The goal is a crystal with an electron affinity of 1.3 eV. A deviation of up to 0.1 eV is accepted. There are 12 films with (11-20) faces to choose from. We calculate them one by one with HSE06 in VASP. Before these calculations, the structures were relaxed with a different method, r2SCAN. The band gap of each candidate is known from earlier calculations. The values are listed below.

| candidate | crystal structure | film | band gap (eV) |
|---|---|---|---|
| KBiS2(11-20) | R-3m | 10.4 Å | 1.803 |
| La2ZnNiO6(11-20) | R-3 | 8.2 Å | 1.637 |
| MgScGaO4(11-20) | R3m | 6.6 Å | 4.741 |
| Al5SbAs3P(11-20) | R3m | 6.1 Å | 0.765 |
| Li5NCl2(11-20) | R-3m | 3.6 Å | 2.055 |
| AlIn2P2N(11-20) | P3m1 | 5.8 Å | 1.505 |
| Al2PN(11-20) | P3m1 | 7.0 Å | 2.409 |
| Sn3Te2Se(11-20) | P-3m1 | 8.7 Å | 1.075 |
| SrBi2O6(11-20) | P-31m | 8.4 Å | 2.322 |
| Al3BiSbAs(11-20) | P3m1 | 6.4 Å | 0.640 |
| LaCuO2(11-20) | R-3m | 7.6 Å | 3.452 |
| Al4GaAsP4(11-20) | R3m | 5.8 Å | 1.101 |

Earlier work on films with (11-20) faces shows a trend. A larger band gap mostly comes with a smaller electron affinity. The next candidate is chosen with this in mind.

First comes Al2PN(11-20). Its result is 3.4 eV. This is too high. So a crystal with a larger band gap is next: LaCuO2(11-20), with a band gap of 3.452 eV. It gives 1.3 eV. This meets the target of 1.3 eV, so the search ends here.